**Finding the biaxial strain in the (010) plane that gives RuWO4 (Cmmm) the wanted mean nearest-neighbour distance**

We searched for the biaxial strain in the (010) plane that brings the mean nearest-neighbour distance of RuWO4 (Cmmm) to 1.973 Å within 0.002 Å, calculating each setting with PBEsol in GPAW 26.7.0. The available runs are restricted to -2, -1, 0, +1 and +2 %, and intermediate settings were not computed.

We started at 0 %, which gives 1.956 Å. It is known that stretching a crystal usually moves its atoms apart. As the value so far is too low, the search turned to +1 %, where the result was 1.964 Å. By a linear estimate from the last two results the target lies near +2.1 %, so the next run was at +2 %, the closest available, giving 1.973 Å. That is close enough to the target, 1.973 Å, and the search stops here after three runs.